Task: among 12 crystals of space group Fd-3m, find one with an elastic constant C11 of 273.88 GPa ± 10.00 GPa. Candidates are calculated one by one with PBEsol in the unnamed plane-wave code. The table below lists the formation energy for each candidate, as obtained in earlier calculations.

```
candidate  formation energy (eV/atom)
Hf2Sb2O7                       -2.345
Ti2C                           -0.725
Lu2Ge2O7                       -2.685
Lu2Sn2O7                       -2.608
RbIn                           -0.017
LiGa                           -0.343
LiZn                           -0.198
Sn2Sb2O7                       -1.428
LiAl                           -0.175
Y2Mn2O7                        -2.696
NaIn                           -0.155
Ni3S4                          -0.492
```

The selection was guided by earlier results for crystals of space group Fd-3m, according to which those with a higher formation energy mostly have a lower elastic constant C11.

First run, Ni3S4: elastic constant C11 207.41 GPa.

Below target, hence a candidate with a lower formation energy: Ti2C (formation energy -0.725 eV/atom) gives 214.67 GPa.

The target corresponds, by a straight line through the two latest results, to a formation energy of about -2.625 eV/atom. Lu2Sn2O7 is closest at -2.608 eV/atom. It gives 336.12 GPa.

Linear estimate: formation energy about -1.643 eV/atom. The closest remaining candidate is Sn2Sb2O7, at -1.428 eV/atom. Result: 277.19 GPa.

The crystal sought is therefore this one. No further candidates were examined.